The mean nearest-neighbour distance of MgGeP2 (I-42d) is to be brought to 2.365 Å, within 0.001 Å, by choosing the biaxial strain in the (100) plane. LDA calculations in CP2K are used. The possible settings are -2, -1, 0, +1 and +2 %. Values between them were not calculated.

The search starts at 0 %. This gives 2.361 Å. The result so far was too low. Since stretching a crystal usually moves its atoms apart, the next run used +2 %. It gave 2.373 Å. A linear estimate from the last two runs puts the target near +0.7 %. The closest setting is +1 %, which gives 2.367 Å. The search ended without a suitable setting. The settings 0 % and +1 % are neighbours, and the target lies between their results. Neither result is within the tolerance. The closest is +1 %, with 2.367 Å. Linear interpolation places the target of 2.365 Å at about +0.7 %.